We want the mean nearest-neighbour distance of LiCl (rock salt) to be 2.906 Å, within 0.020 Å. The question is which share of Cl replaced by I gives this. Calculations with SevenNet-0 in SevenNet answer it. A calculation is possible at 0, 12.5, 50, 87.5 and 100 %, but at no other setting.

At 0 %, the first calculation gives 2.568 Å. The first run used a setting at one end of the range, and its value is too low. Only settings on one side remain. The next run uses 12.5 %. It gives 2.581 Å. The value moved toward the target but did not reach it. So we continue to 50 %. It gives 2.789 Å. A straight line through the last two runs reaches the target at about 71 %. The nearest setting available is 87.5 %. It gives 2.909 Å. At 87.5 % we get 2.909 Å. This is close enough to 2.906 Å. In total we made four runs.